## Adjustment of pressure for a prescribed volume per atom of CuPt (R-3m)

Calculations with r2SCAN in GPAW were used to determine the pressure at which the volume per atom of CuPt (R-3m) reaches 13.62 Å³, within 0.02 Å³. No settings other than 0, 1.5, 3 and 6 GPa were considered in the calculations.

The search is started at 0 GPa, where 13.72 Å³ is obtained.

The next run used 1.5 GPa, which gave 13.63 Å³. This setting was chosen on the side indicated by physics, since pressure lowers the volume per atom and the preceding value was too high. This value lies within the tolerance, so the search was concluded after two runs.